# Adjusting biaxial strain in the (001) plane to reach a target volume per atom in BeO (P4_2/mnm)

This entry records a search for the biaxial strain in the (001) plane at which BeO (P4_2/mnm) has a volume per atom of 6.876 Å³, to within 0.020 Å³. All runs use PBEsol+D3 in SIESTA. It should be recorded that runs were possible at -2, -1, 0, +1 and +2 % and at no other settings.

A first calculation was made at -1 %. It gave 6.981 Å³.

Since the value so far is too high and stretching a crystal usually gives it more volume, the search continued with -2 %. This run gave 6.880 Å³.

With 6.880 Å³ at -2 %, the target of 6.876 Å³ is met. The search is complete after two runs.